## Search for the biaxial strain in the (0001) plane that gives Hf2Ti3C2N3 (R3m) a target mean nearest-neighbour distance

At which biaxial strain in the (0001) plane does Hf2Ti3C2N3 (R3m) have a mean nearest-neighbour distance of 2.22 Å? A deviation of up to 0.01 Å is accepted. The search uses PBE calculations run in VASP 6.6.1. Calculations can be performed at -2.4, -1.2, 0, +1.2 and +2.4 % and at no other setting.

Run 1: 0 %. Result: 2.19 Å. Status: the value is too low. Known relation: stretching a crystal usually moves its atoms apart. Next setting: +2.4 %. Result: 2.22 Å. This matches the target of 2.22 Å closely enough. The search ends.